This workflow searches for the biaxial strain in the (10-10) plane that brings the minimum direct gap of SiO2 (P6_222) to 5.793 eV (tolerance 0.010 eV). Each run is a PBE+D3(BJ) calculation in CP2K. Before these calculations, all structures had been relaxed with r2SCAN. Calculations can be carried out only at -2, -1, 0, +1 and +2 %, so any answer is restricted to these settings.

Starting at +2 % gives a value of 5.694 eV. With the first run at the limit of the range giving too low a value, the remaining settings all lie on one side of it. Of these, 0 % is taken next. The result is 5.880 eV. A straight line through the last two runs reaches the target at about +0.9 %. The nearest available setting is +1 %, which gives 5.798 eV. As this falls within the tolerance, the search is complete after three runs.

The following table records each of the runs in turn, from first to last.

| strain (%) | minimum direct gap (eV) |
|---|---|
| 2 | 5.694 |
| 0 | 5.880 |
| 1 | 5.798 |